Finding a crystal with a chosen density among crystals of space group R3m

Among 15 crystals of space group R3m, we want the one that reaches a density of 3.83 g/cm³, within 0.20 g/cm³. We compute the density with PET-OMat-S in UPET, one crystal after another.

Here is the mean atomic mass for all the candidates, known before we begin:

| candidate | mean atomic mass (u) |
|---|---|
| ZrHf4CN4 | 87.3 |
| Be2Cd5S7 | 57.5 |
| LiFe3Co3Si4 | 42.1 |
| Ge3Sn2Pb2C | 110.2 |
| Si4C | 24.9 |
| In5Sb4As | 113.6 |
| Be3HgSe2S2 | 56.2 |
| ZnSiAsP | 49.8 |
| Ga5As2PN2 | 55.7 |
| Ga4InSb5 | 100.3 |
| Ga5Sb4As | 91.1 |
| Ge3Sn | 84.1 |
| Mg4Cd4Se3S5 | 59.0 |
| Ga2In2As3P | 78.1 |
| Co3Ni2Pd2 | 72.4 |

Earlier results for crystals of space group R3m show that those with a higher mean atomic mass mostly have a higher density. We use that to pick which candidate to try.

We begin with Ga2In2As3P and get 5.00 g/cm³. The result is above the target, so we go for a lower mean atomic mass. With Mg4Cd4Se3S5, at 59.0 u, we get 3.77 g/cm³. Here we find it: this is the crystal we are after.